The question is at which thickness of a hydrogen-capped film with (110) faces the minimum direct gap of GeSn (zinc blende) comes to 1.3 eV to within 0.1 eV. It is answered by calculations with HSE06 in VASP. No relaxation was performed at this stage. The structures had already been relaxed with PBEsol. The protocol allows calculations at 4.3, 6.5, 8.7 and 10.8 Å and at no intermediate or further settings.

An initial run at 6.5 Å returns 2.0 eV. This is too high. As the direction is not yet known, a second run is made at 8.7 Å, giving 1.6 eV. Right direction, insufficient step. Next run at 10.8 Å: 1.3 eV. This meets the target of 1.3 eV within the tolerance, and the search stops here.